Finding the pressure at which the lattice parameter a of AlAs (zinc blende) is 5.5522 Å, within 0.0020 Å, took several GFN1-xTB calculations in tblite, which I describe below. The settings open to us are 0, 0.5, 1, 1.5 and 2 GPa, and no other values can be run.

The first setting was 0 GPa, with a result of 5.5768 Å. Since the value was too high and pressure usually shortens the lattice parameters, the sensible next step was 0.5 GPa. It gave 5.5654 Å.

A straight line through the last two runs reaches the target at about 1.08 GPa, and the nearest setting available is 1 GPa, which gave 5.5521 Å. Since this lies within the tolerance, the search was complete after three runs.